Which of the crystals that contain rhenium has the formation energy I want?

Among 8 crystals that contain rhenium I want to find one with a formation energy of -2.117 eV/atom, within 0.070 eV/atom. The formation energy is computed with PBE in Quantum ESPRESSO for one candidate after another. From earlier calculations I already know the mean nearest-neighbour distance of each candidate:

```
candidate	structure	mean nearest-neighbour distance (Å)
ZrHfRe2Si2	P-62m	2.590
ZrRe2	P6_3/mmc	2.760
Sr2MgReO6	Fm-3m	2.117
YIr2ReSi2	Cmmm	2.579
YOs2ReSi2	Cmmm	2.573
K2ReCl6	Fm-3m	2.637
Ba2InReO6	Fm-3m	2.197
ZrHfVRe3	P6_3mc	2.758
```

For crystals that contain rhenium, I know from earlier results that the formation energy mostly rises with the mean nearest-neighbour distance. Where I need a higher formation energy, I pick a candidate whose mean nearest-neighbour distance is larger.

To begin, I calculate ZrRe2 and obtain a formation energy of -0.366 eV/atom. The result is too high. The next candidate should have a smaller mean nearest-neighbour distance, so I take Ba2InReO6, with 2.197 Å, and obtain -2.095 eV/atom. That is within the tolerance, so this is the crystal I was looking for.